# Tuning the minimum optical phonon frequency of MoSiSn (P3_212) through the biaxial strain in the (0001) plane

At which biaxial strain in the (0001) plane does MoSiSn (P3_212) attain a minimum optical phonon frequency of 102.3 cm⁻¹ within 0.4 cm⁻¹? I address this question with PBEsol in VASP 6.6.1. Only the settings -3, -2, -1 and 0 % could be computed, so the answer has to be chosen from among them.

I start at 0 % and obtain 111.3 cm⁻¹. I began at an extreme of the setting range and obtained a value above the target. That left settings on one side only, and I continued with -2 %, which yielded 106.1 cm⁻¹.

The last two runs, joined by a straight line, put the target at roughly -3.5 %. At -3 %, the nearest available setting, I find 102.4 cm⁻¹. This is close enough to 102.3 cm⁻¹ to meet the tolerance, and I stopped there.